# Biaxial strain in the (0001) plane and the band gap of SrHfCO (R3m)

Calculations with HSE06@PBE in GPAW show at which biaxial strain in the (0001) plane the band gap of SrHfCO (R3m) comes to 1.763 eV, within 0.010 eV. Before these calculations, the structures were relaxed with a different method, PBE. The calculations can be done at -2.4, -1.6, -0.8 and 0 % only.

The first run, at 0 %, gives 1.847 eV. The search started from an extreme setting. That run gave a value that was too high. All remaining settings therefore lie on one side. The next choice was -1.6 %, which gave 1.669 eV. The last two runs suggest, on a straight line, about -0.76 %. So the next run is at -0.8 %, the nearest setting. It gives 1.760 eV. The result lies within the tolerance. No further runs are needed.